We seek, among 15 crystals that contain zinc, a crystal whose volume per atom is 13.7 Å³ to within 0.6 Å³. Each candidate is calculated in turn using PET-OMAD-S in UPET.

For all candidates, the mean atomic mass is available beforehand:

| candidate | mean atomic mass (u) |
|---|---|
| Zn4SiSn3P8 (C2) | 55.85 |
| Zn3AlInO6 (R3m) | 39.45 |
| ZnSnN2 (P3m1) | 53.03 |
| MgZn5Te3S3 (P31m) | 69.18 |
| Zn3Ag3AsP2 (P-6) | 72.96 |
| ZnPd (P4/mmm) | 85.90 |
| ZnCd2HgSe2S2 (Aem2) | 89.11 |
| ZnCu2GeSe4 (I-42m) | 72.62 |
| ZnCo2S4 (spinel) | 44.50 |
| BaZnSbF (P4/nmm) | 85.87 |
| Zn3SbN (Pm-3m) | 66.38 |
| ZnCdTeSe (Pmm2) | 96.09 |
| MgZnGe2O6 (R3) | 33.09 |
| Mg3Zn2O5 (C2/m) | 28.37 |
| SrZn3Cu2 (P6/mmm) | 68.48 |

In earlier results for crystals that contain zinc, crystals with a higher mean atomic mass mostly have a larger volume per atom. This rule, which applies to crystals that contain zinc, directs the search.

Start with Zn4SiSn3P8. The result is 21.4 Å³. The value exceeds the target, so the choice moves to a lower mean atomic mass. Mg3Zn2O5 (28.37 u) gives 9.5 Å³. A linear estimate based on the last two runs points to a mean atomic mass of about 38.07 u. Zn3AlInO6, at 39.45 u, is the nearest remaining choice and gives 11.5 Å³. Linear estimate from the last two points: a mean atomic mass of about 51.64 u. The closest remaining candidate is ZnSnN2, at 53.03 u, which gives 13.5 Å³. This is the required crystal. The search took four runs.